Question: at which biaxial strain in its plane does the film height of ZrCl (single layer) reach 5.705 Å, within 0.005 Å? We answer this with LDA calculations in CP2K. Runs can be done at -0.8, 0, +0.8 and +1.6 % and nowhere else. Any answer has to come from one of these settings.

Starting point: 0 %. This gives 5.780 Å. Too high so far. We do not yet know which way to move, so we test +0.8 %. This gives 5.745 Å. The last two runs suggest, by a straight line, a setting of about +1.71 %. The closest we can use is +1.6 %. It gives 5.708 Å. We have our setting. +1.6 % yields 5.708 Å, within range of 5.705 Å, after three runs.

The table below lists every run described above, in the order it was made.

| strain (%) | height (Å) |
|---|---|
| 0 | 5.780 |
| 0.8 | 5.745 |
| 1.6 | 5.708 |